**The volume per atom of Cd2SiGeO6 (R3) as a function of strain along [0001] under uniaxial stress**

For Cd2SiGeO6 (R3), we want the strain along [0001] under uniaxial stress at which its volume per atom equals 10.86 Å³ within 0.01 Å³. Runs with PBEsol in the unnamed plane-wave code settle this. Calculations were possible only at 0, +0.8, +1.6 and +2.4 %.

The first run, at 0 %, gives 10.84 Å³.

The value so far is too low. Since stretching a crystal usually gives it more volume, the next setting should lie on the side that corrects this, so we try +0.8 %, which gives 10.89 Å³.

The results for 0 % and +0.8 %, two neighbouring settings, bracket the target of 10.86 Å³, but each lies outside the tolerance. The nearest is the one for 0 %, which gives 10.84 Å³. A straight line between the two results crosses the target at about +0.32 %.